The task is to find, among 12 tin-doped crystals, a crystal with a substitution energy of 0.970 eV, within 0.200 eV. We calculate the substitution energy for one candidate after another, with SevenNet-l3i5 in SevenNet 0.13.0.

Before starting, it helps to recall the distance to the site's neighbours of the candidates, known from earlier calculations:

| candidate | crystal structure | defect | mean distance to neighbours (Å) |
|---|---|---|---|
| ScAlIn2O6 | R3 | Sn-doped, cell of 40 atoms | 2.1227 |
| GaHO2 | Pmn2_1 | Sn-doped, cell of 32 atoms | 2.1961 |
| NbAl6W | Cmmm | Sn-doped, cell of 32 atoms | 2.8739 |
| TiN | rock salt | Sn-doped, cell of 32 atoms | 2.1812 |
| YScAlInO6 | R3 | Sn-doped, cell of 40 atoms | 2.0950 |
| Tl3AsO4 | P6_3 | Sn-doped, cell of 32 atoms | 1.9817 |
| Al7Ga | Cmmm | Sn-doped, cell of 32 atoms | 2.9925 |
| MgGeP2 | I-42d | Sn-doped, cell of 32 atoms | 2.7392 |
| ZnTe | zinc blende | Sn-doped, cell of 32 atoms | 2.9517 |
| Li2GePbSe4 | I-4 | Sn-doped, cell of 32 atoms | 2.9661 |
| SrLiTiH6 | F-43m | Sn-doped, cell of 36 atoms | 1.9406 |
| Ti2NbN3 | I4/mmm | Sn-doped, cell of 30 atoms | 2.1832 |

In earlier results for tin-doped crystals, crystals whose distance to the site's neighbours is larger mostly have a substitution energy that is lower. This gives us a reasonable order in which to try the candidates.

1. We begin with Sn-doped YScAlInO6, which gives 4.414 eV.
2. This is too high, so we turn to a crystal with a larger distance to the site's neighbours: Sn-doped MgGeP2, whose distance to the site's neighbours is 2.7392 Å. It gives 1.446 eV.
3. From a linear estimate based on the last two runs, the target should lie at a distance to the site's neighbours near 2.8425 Å. The closest candidate left is Sn-doped NbAl6W, with 2.8739 Å. Its result is 1.204 eV.
4. That lies above the target, so we look for a larger distance to the site's neighbours. The choice is Sn-doped ZnTe, whose distance to the site's neighbours is 2.9517 Å, and the result is 0.947 eV.

With this, the target of 0.970 eV is met, and the search among the crystals ends.